# Selecting one of the crystals of two elements by its Debye temperature

Which of 15 crystals of two elements reaches a Debye temperature of 353 K, within 30 K? To answer this, I computed the Debye temperature of one candidate at a time with PBEsol in VASP 6.6.1. The mean nearest-neighbour distance of every candidate is known from earlier calculations and is given in the following table.

```
candidate           mean nearest-neighbour distance (Å)
CrSi2 (P6_222)                                    2.453
AuPd3 (Cmmm)                                      2.775
AgS (zinc blende)                                 2.417
SiC (rock salt)                                   2.018
La2S3 (P-3m1)                                     2.848
Na5Mg (P-62m)                                     3.502
YB2 (P6/mmm)                                      2.156
Si3Sn (P3m1)                                      2.417
GaP (wurtzite)                                    2.351
SrF2 (fluorite)                                   2.497
PtMo3 (Cu3Au type)                                2.775
TiRh7 (Fm-3m)                                     2.679
NaAs (P2_12_12_1)                                 2.703
SiS2 (I-42d)                                      2.140
PtGe (Pnma)                                       2.487
```

Earlier results for crystals of two elements show that those with a larger mean nearest-neighbour distance mostly have a lower Debye temperature. I used this trend to guide the choice of candidates. The first candidate was CrSi2, for which I obtained a Debye temperature of 825 K. That is too high. Moving to a larger mean nearest-neighbour distance, I calculated La2S3, whose mean nearest-neighbour distance is 2.848 Å, and found 240 K. Since the result is below the target, the next candidate was NaAs, with a smaller mean nearest-neighbour distance of 2.703 Å. This gave 196 K. The calculation for NaAs departs from the rule of thumb, moving away from the target. Other factors besides the mean nearest-neighbour distance evidently play a role. I proceeded with the search. With the result too low, I selected SrF2, which has a smaller mean nearest-neighbour distance of 2.497 Å. It yielded 371 K. This matches the target of 353 K within the tolerance, so the search ended here after four runs.